Among 14 crystals that contain tin, we looked for one with a mean nearest-neighbour distance of 2.7356 Å, within 0.0300 Å. The mean nearest-neighbour distance was calculated with LDA in SIESTA, candidate by candidate. The mean atomic mass was already known for every candidate. It is listed below.

```
candidate          structure  mean atomic mass (u)
SiSn3O8                 Cmmm                    43
LiPd2Sn              Heusler                    85
Sr2RuSnO6               I4/m                    49
Sn2TeS3               Pmc2_1                    77
SnC                   P6_3mc                    65
GeSnO2                P4/nmm                    56
SrSnO3      cubic perovskite                    51
MoSnS4                  Pmmn                    57
Zn4SnTe4Se              P4mm                    97
CdSnTeSe                 R3m                   109
Cu2ZnSnS4             Pmn2_1                    55
Au3SnSb                 P2/m                   166
GeSnTeSe                  Pm                    99
GeSn4C3                  R3m                    73
```

Among crystals that contain tin, a higher mean atomic mass had mostly gone with a larger mean nearest-neighbour distance in earlier results. We used this to choose. First came GeSnO2. Its mean nearest-neighbour distance was 2.1505 Å. Too low. The next candidate needed a higher mean atomic mass. CdSnTeSe had 109 u and gave 2.9074 Å. A straight line through the last two results put the target at a mean atomic mass of about 97 u. Of the crystals left, Zn4SnTe4Se came nearest, with 97 u. It gave 2.7142 Å. This was the crystal we were looking for. The search stopped.